**Finding a crystal with a chosen ionisation energy among films with (10-10) faces**

We search 11 films with (10-10) faces for an ionisation energy of 5.374 eV, allowing 0.080 eV either way. One candidate at a time, the ionisation energy is calculated with PBEsol in VASP. Earlier calculations give us a starting point: the band gap of each candidate, shown in the table below.

```
candidate               crystal structure                    film  band gap (eV)
CrPtTe4(10-10)                      P-3m1                   3.4 Å            0.5
Sr2MgH6(10-10)                      P-3m1                   4.7 Å            1.2
Mg3Zn2CdTe6(10-10)                   P31m                  13.4 Å            1.9
Zn2CdSe3(10-10)                    P6_3mc                   7.1 Å            1.5
GaInO3(10-10)                    P6_3/mmc                   5.8 Å            1.3
InP(10-10)                       wurtzite                   7.2 Å            1.2
AlInO3(10-10)                    P6_3/mmc                   5.6 Å            1.5
Al2Ga2In2Sb3As3(10-10)                  –  7 Å, Sb at the surface            0.1
Al2GaB3N6(10-10)                     P31m                  12.8 Å            2.4
Ga2SbP(10-10)                           –   8 Å, P at the surface            0.6
CdTe(10-10)                        P3_121                   9.1 Å            0.6
```

Among films with (10-10) faces, a larger band gap usually goes with a higher ionisation energy, according to earlier results. This helps us decide which candidate to try next.

1. Starting with GaInO3(10-10), we find an ionisation energy of 6.366 eV.
2. We are too high, which points to a crystal with a smaller band gap. With 0.6 eV, Ga2SbP(10-10) fits, and it gives 5.330 eV.

That makes this crystal the one we wanted, and the search is done.